Candidates: 8 crystals that contain silicon. Target effective electron mass 0.59 mₑ ± 0.01 mₑ. One calculation per candidate, PBEsol+D3(BJ), SIESTA 5.4.2. Input structures: relaxed with PBEsol. Known values of band gap from previous calculations, per candidate:

```
candidate  structure  band gap (eV)
Si2GeN4           Cc          3.271
Si2GeO6         C222          4.284
In2SiGeO7         Cm          2.375
Mg2SiSnN4        I-4          2.243
ZnSiCS           R3m          0.814
SiCO4             P2          6.466
ZnSiN2          R-3m          2.423
Si2As2O       Cmc2_1          1.063
```

Earlier results for crystals that contain silicon show that a larger band gap mostly goes with a larger effective electron mass. This guides the choice of candidates here. Start with SiCO4: 0.65 mₑ. Too high, so the search moves to a smaller band gap. Si2GeO6, with 4.284 eV, gives 0.59 mₑ. This crystal fits. No further candidates checked.